Among 11 crystals of two elements, one with a density of 5.917 g/cm³ (tolerance 0.200 g/cm³) is sought. Candidates are calculated one by one using PBE+D3(BJ) in VASP. The mean atomic mass is already known for all candidates and is listed as follows.

| candidate | mean atomic mass (u) |
|---|---|
| CoSi (P2_13) | 43.5 |
| SiO2 (P4_12_12) | 20.0 |
| As2Se (I4_1/amd) | 76.3 |
| SnSe2 (C2/c) | 92.2 |
| CuI (P4/nmm) | 95.2 |
| CaC8 (P6/mmm) | 15.1 |
| HCl4 (Im-3m) | 28.6 |
| TaN (rock salt) | 97.5 |
| GaSe (P6_3/mmc) | 74.3 |
| GeI2 (CdI2 type) | 108.8 |
| BC (P6_3/mmc) | 11.4 |

For crystals of two elements, earlier results link a higher mean atomic mass to a mostly higher density. The next candidate is chosen on that basis.

CaC8 is calculated first and gives 2.392 g/cm³. The result is too low. HCl4, with a higher mean atomic mass (28.6 u), follows and gives 2.532 g/cm³. Since the result is below target, GaSe is chosen for its higher mean atomic mass of 74.3 u. It gives 5.017 g/cm³. By a linear estimate the target corresponds to a mean atomic mass of about 90.9 u. The nearest remaining candidate, SnSe2 (92.2 u), gives 5.972 g/cm³. This is the crystal that was looked for, and the search ends.